Using PBEsol in GPAW with local orbitals, I searched for the thickness of a film with (110) faces that gives SiS2 (I-42d) a minimum direct gap of 2.30 eV, within 0.01 eV. The available settings are 7.6, 9.5, 11.4 and 13.3 Å, and I have no runs between them.

The run at 9.5 Å comes first and gives 2.41 eV. As the value is too high and one run leaves the direction open, my second run is at 11.4 Å, with 2.43 eV.

Since the last step led away from the target, I switch to 7.6 Å on the other side and obtain 2.30 eV. This is within the tolerance, so I stopped after three runs.